The task is to find which of 12 crystals that contain carbon has a maximum zone-centre phonon frequency without LO shift of 717.2 cm⁻¹, within 40.0 cm⁻¹. The maximum zone-centre phonon frequency without LO shift is computed with r2SCAN in the unnamed plane-wave code, one candidate at a time. The candidates and their known mean atomic mass are listed below.

| candidate | mean atomic mass (u) |
|---|---|
| Ti2AlC (P6_3/mmc) | 33.7 |
| Zr2BC (P-3m1) | 51.3 |
| Ta2C (CdI2 type) | 124.6 |
| W2SiC (P-6m2) | 101.9 |
| TiAl2W3C2 (P3m1) | 84.7 |
| Ge3C (C2/m) | 57.5 |
| ZrHfAsC (P4/mmm) | 89.2 |
| MgBeC4 (Cmmm) | 13.6 |
| ScTaC2 (R-3m) | 62.5 |
| NbWCN (Pmm2) | 75.7 |
| Si7GeC8 (Pm) | 22.8 |
| Na2MgC2O6 (R-3) | 17.3 |

Earlier results for crystals that contain carbon show that those with a higher mean atomic mass mostly have a lower maximum zone-centre phonon frequency without LO shift. We use this to guide the choice of the next candidate. Run 1: Na2MgC2O6, giving 1451.0 cm⁻¹. That is above the target, so the next candidate should have a higher mean atomic mass: TiAl2W3C2, whose mean atomic mass is 84.7 u. It gives 691.6 cm⁻¹. This crystal falls within the tolerance of the target, so the search ends with it.